**Selecting from crystals that contain vanadium by density**

This section looks for a crystal among 12 crystals that contain vanadium whose density is 7.444 g/cm³, within 0.300 g/cm³. Candidates are calculated one after another with PET-MAD-S 1.6 in UPET.

Below, each candidate is shown with its mean atomic mass, which is available in advance.

| candidate | structure | mean atomic mass (u) |
|---|---|---|
| Zr2VN3 | P-6m2 | 45.9 |
| NbV2CN2 | Pm | 39.1 |
| NbV3Rh12 | Im-3m | 92.5 |
| TiVMo2N4 | P-6m2 | 43.3 |
| V3Cu2TeS6 | P-62m | 50.0 |
| VAuO3 | R-3 | 59.2 |
| NbVC2 | R-3m | 42.0 |
| TiVSi3Ge | C2 | 42.6 |
| VW7N8 | P3m1 | 90.6 |
| Ta2VCN2 | P3m1 | 75.5 |
| VWSi4 | C2/m | 57.9 |
| VGaC2 | P3m1 | 36.2 |

Among crystals that contain vanadium, a higher mean atomic mass has mostly gone with a higher density in earlier results, and the search uses this as a guide.

The search begins with VGaC2, which gives 5.031 g/cm³. Since the value is below the target, a candidate with a higher mean atomic mass is chosen: V3Cu2TeS6, at 50.0 u. Its result is 4.952 g/cm³. This does not fit the rule of thumb: the result for V3Cu2TeS6 is further from the target, showing that mean atomic mass alone does not settle it. The search continues. With the result too low, VAuO3 follows, having a higher mean atomic mass of 59.2 u. It gives 8.061 g/cm³. By a linear estimate from the last two results, the target corresponds to a mean atomic mass of about 57.4 u. Among those left, VWSi4 is nearest with 57.9 u. It gives 7.476 g/cm³. With this result, the search has found its crystal.